Screening crystals that contain germanium by effective electron mass

This search asks which of 13 crystals that contain germanium has an effective electron mass of 0.380 mₑ, within 0.009 mₑ. We calculate the effective electron mass with PBEsol in VASP, one candidate at a time. Each candidate already has a band gap from earlier calculations. The table collects these values.

<table>
<tr><th>candidate</th><th>structure</th><th>band gap (eV)</th></tr>
<tr><td>GeSn3O8</td><td>C2/m</td><td>0.88</td></tr>
<tr><td>HfSi2Ge2Sn3O16</td><td>C2</td><td>2.04</td></tr>
<tr><td>Zr2GeSnO8</td><td>I-42m</td><td>2.48</td></tr>
<tr><td>BaGeH2O4</td><td>I-42d</td><td>4.30</td></tr>
<tr><td>ZrGe2SnO8</td><td>Cmmm</td><td>1.78</td></tr>
<tr><td>Zn3Si2GeP6</td><td>C2</td><td>0.55</td></tr>
<tr><td>TaIrGe</td><td>half-Heusler</td><td>0.91</td></tr>
<tr><td>SiGeP2O</td><td>Cc</td><td>1.05</td></tr>
<tr><td>ZrGe2SnO8</td><td>C222</td><td>2.10</td></tr>
<tr><td>HfSi3Ge2N8</td><td>Cc</td><td>2.99</td></tr>
<tr><td>HfGe2SnO8</td><td>Cmmm</td><td>1.77</td></tr>
<tr><td>CaMg7Ge4</td><td>P-43m</td><td>0.41</td></tr>
<tr><td>ZrSiGeO6</td><td>P2</td><td>4.57</td></tr>
</table>

Earlier results for crystals that contain germanium show that those with a larger band gap mostly have a larger effective electron mass. This guides the choice among the candidates.

For BaGeH2O4, the first candidate, the calculation yields 0.424 mₑ.

That is too high, so the next candidate has a smaller band gap: HfSi3Ge2N8, at 2.99 eV. It gives 0.418 mₑ.

To bring the value down, the next candidate is Zr2GeSnO8, with a smaller band gap of 2.48 eV. It gives 0.432 mₑ.

Contrary to the rule of thumb, Zr2GeSnO8 moves the result away from the target, so the band gap does not tell the whole story. Since the value is too high, we move to a smaller band gap and calculate HfSi2Ge2Sn3O16 (2.04 eV), which yields 0.266 mₑ.

A linear estimate from the last two results places the target near a band gap of 2.34 eV. The closest remaining candidate is ZrGe2SnO8 (C222), at 2.10 eV, which yields 0.378 mₑ.

This crystal meets the target, and the search ends.